**Adjusting pressure to obtain a given mean nearest-neighbour distance for LiBS2 (R3m)**

Calculations with PW91, run in VASP 6.6.1, are used to locate the pressure at which the mean nearest-neighbour distance of LiBS2 (R3m) comes to 1.930 Å, with a tolerance of 0.002 Å. Calculations are available at 0, 2, 4, 6 and 8 GPa and at no other settings.

Starting at 0 GPa gives a value of 1.972 Å.
It is known that pressure usually brings the atoms closer together. Given a value that is too high, the search turns to 4 GPa, where the result is 1.950 Å.
A linear estimate from the last two results puts the target near 7.6 GPa. The closest setting that can be used is 8 GPa, where the result is 1.931 Å.
With this result inside the tolerance, the search stops here, having taken three runs.

For reference, the table below lists every run in the sequence in which it was made.

| pressure (GPa) | mean nearest-neighbour distance (Å) |
|---|---|
| 0 | 1.972 |
| 4 | 1.950 |
| 8 | 1.931 |